This section describes how I searched 11 films with (100) faces for a band gap of 2.546 eV (within 0.100 eV), computing the band gap for each candidate in turn with LDA in VASP.

Earlier calculations provide the mean nearest-neighbour distance for each candidate, as listed in the following table.

| candidate | crystal structure | film | mean nearest-neighbour distance (Å) |
|---|---|---|---|
| LaAuSb2(100) | P4/nmm | 8.8 Å | 2.866 |
| GaTlSe2(100) | I4/mcm | 7.8 Å | 2.598 |
| TaW5(100) | P2/m | 8.2 Å | 2.580 |
| Pd4S(100) | P-42_1c | 7.6 Å | 2.265 |
| HfTiO4(100) | P-42_1m | 7.0 Å | 1.895 |
| TaAl2Ni(100) | I-4m2 | 9.4 Å | 2.533 |
| Ga2O3(100) | C2/m | 17.7 Å | 1.851 |
| ZrVSi2(100) | Pmn2_1 | 7.3 Å | 2.444 |
| Al2InAs3(100) | I-4m2 | 8.2 Å | 2.459 |
| Ag2Se(100) | Cmcm | 4.5 Å | 2.454 |
| TaNbO5(100) | Pmn2_1 | 3.8 Å | 1.851 |

For films with (100) faces, earlier calculations show that the band gap mostly falls as the mean nearest-neighbour distance rises: a larger mean nearest-neighbour distance usually comes with a smaller band gap. This guided my choice.

Starting with Al2InAs3(100), I obtain 0.961 eV. Because this is too low, I picked HfTiO4(100) next, with a smaller mean nearest-neighbour distance (1.895 Å). The calculation yields 2.587 eV. This crystal is therefore the one I was looking for.